Candidates are drawn from 9 crystals with the Heusler structure, and for each in turn the elastic constant C12 is calculated with r2SCAN in GPAW 26.7.0. The aim is a value of 31.3 GPa, within 3.0 GPa.

For each candidate, the mean nearest-neighbour distance has already been calculated. The values are as follows.

```
candidate  mean nearest-neighbour distance (Å)
LiMgPd2                                  2.660
Ca2LiIn                                  3.341
Mg2MnIn                                  2.974
LiGa2Co                                  2.522
LiGa2Au                                  2.740
Ca2LiTl                                  3.329
CsNa2As                                  3.342
LiPd2Pb                                  2.791
Ca2LiGa                                  3.244
```

The choice is guided by earlier results for crystals with the Heusler structure, in which a larger mean nearest-neighbour distance is mostly accompanied by a lower elastic constant C12. The search begins with CsNa2As, which gives 9.7 GPa. With the result below the target, Ca2LiGa follows, having a mean nearest-neighbour distance of 3.244 Å, which is smaller. Its result is 20.0 GPa. The value lies below the target, so Mg2MnIn, whose mean nearest-neighbour distance of 2.974 Å is smaller, is calculated next, giving 46.9 GPa. The search ended without a match. On the results so far and the rule that guided the search, the wanted crystal should have a mean nearest-neighbour distance between 2.974 Å and 3.244 Å, but none of the untried candidates falls within that range. The closest result was that of Ca2LiGa, at 20.0 GPa.